# Searching crystals that contain boron for a crystal with a given c-axis phonon-limited electron mobility at 300 K

We search 14 crystals that contain boron for one with a c-axis phonon-limited electron mobility at 300 K of 666.4 cm²/(V s), within 20.0 cm²/(V s), and calculate the c-axis phonon-limited electron mobility at 300 K with r2SCAN in VASP for one candidate at a time. Mobilities combine HSE06 bands (VASP) with GGA electron–phonon couplings (Quantum ESPRESSO).

Earlier calculations provide the effective electron mass of each candidate, listed below.

| candidate | structure | electron mass (mₑ) |
|---|---|---|
| Mg3BN3 | P4/mmm | 0.3 |
| Al2BAsP2 | I-4m2 | 0.3 |
| InBN2 | P-4m2 | 0.2 |
| Al2BAs3 | P3m1 | 0.1 |
| B2TeC | I-42d | 0.3 |
| Al2BP3 | P3m1 | 0.4 |
| B2SeC | I-42d | 0.3 |
| Ga2BP3 | I-4m2 | 0.3 |
| Ga3BP2N2 | P-4m2 | 0.2 |
| GaB2SbP2 | P3m1 | 0.3 |
| B2CS | I-42d | 0.4 |
| AlB2SbP2 | P3m1 | 0.4 |
| Al2BAsP2 | P3m1 | 0.2 |
| Si2BP | I-42d | 0.3 |

The search relies on earlier results for crystals that contain boron, in which a larger effective electron mass mostly comes with a lower c-axis phonon-limited electron mobility at 300 K.

The first candidate is B2SeC, and its c-axis phonon-limited electron mobility at 300 K comes out at 63.2 cm²/(V s). To bring the value up, we take InBN2, a crystal with a smaller effective electron mass of 0.2 mₑ. The result is 655.8 cm²/(V s). This crystal meets the criterion, and the search closes.